## The band gap of crystals that contain germanium: finding a match to a target

One at a time, 13 crystals that contain germanium are calculated with LAK in VASP 6.6.1 until one has a band gap of 1.309 eV, within 0.050 eV. Before these calculations, all structures had been relaxed with HSE06.

The mean atomic mass of each candidate is already known:

| candidate | mean atomic mass (u) |
|---|---|
| MgGeAs2 (I-42d) | 61.7 |
| ZnGeP2 (I-42d) | 50.0 |
| Cd4SiGeO8 (P2/m) | 48.5 |
| Lu2GeTe (I-42d) | 137.5 |
| CdGeAsP (Cc) | 72.7 |
| Lu4GeSnTe2 (I-4) | 143.3 |
| ZnGeSb2 (I-42d) | 95.4 |
| MgGeSb2 (I-42d) | 85.1 |
| Cd4Si3GeAs4P4 (P1) | 64.4 |
| Cd4SiGe3As4P4 (P1) | 69.9 |
| Cd2SiGeAs2P2 (P1) | 67.2 |
| MgGeSbAs (I2_12_12_1) | 73.4 |
| ZrGeO4 (I4_1/a) | 38.0 |

Earlier results for crystals that contain germanium show that those with a higher mean atomic mass mostly have lower values of band gap. This guides the choice. First comes Cd4Si3GeAs4P4, which gives 1.720 eV. This is more than the target, which points toward a higher mean atomic mass. MgGeSbAs, with 73.4 u, gives 0.994 eV. A linear estimate from the last two results points to a mean atomic mass of about 69.5 u. The nearest remaining candidate is Cd4SiGe3As4P4, at 69.9 u, which gives 1.292 eV. This is the crystal that was looked for, and the search ends.